This search determines the pressure that brings the band gap of MgGe2PbN4 (Cm) to 1.050 eV, within 0.010 eV. Calculations use revTPSS and are performed in VASP 6.6.1. The crystal structures were relaxed beforehand with PBE. Runs are available only at the following settings: 0, 2, 4 and 8 GPa.

First run: setting 0 GPa, result 1.242 eV. Run 1 was made at an extreme setting, and its result was too high. The search therefore continues on one side only, with 2 GPa. Result: 1.181 eV. A straight line through the last two runs reaches the target at about 6.3 GPa. The nearest available setting is 8 GPa, which gives 1.044 eV. The search is terminated: the tolerance is satisfied after three runs.

Each run described above appears below, ordered by time of execution.

| pressure (GPa) | band gap (eV) |
|---|---|
| 0 | 1.242 |
| 2 | 1.181 |
| 8 | 1.044 |